Goal: find the biaxial strain in the (11-20) plane at which the density of SiGe (P-3m1) reaches 3.717 g/cm³, within 0.007 g/cm³. Calculated with PET-OMat-S in UPET 0.3.1. We can compute at 0, +0.8, +1.6 and +2.4 % and at no other settings.

First calculation at 0 % gives 3.809 g/cm³. So far the value is too high. We know that stretching a crystal usually lowers its density. That points to +0.8 %, which gives 3.763 g/cm³. A line through the last two points hits the target near +1.60 %. Closest option is +1.6 %. Got 3.715 g/cm³. This meets the target of 3.717 g/cm³. Done after three runs.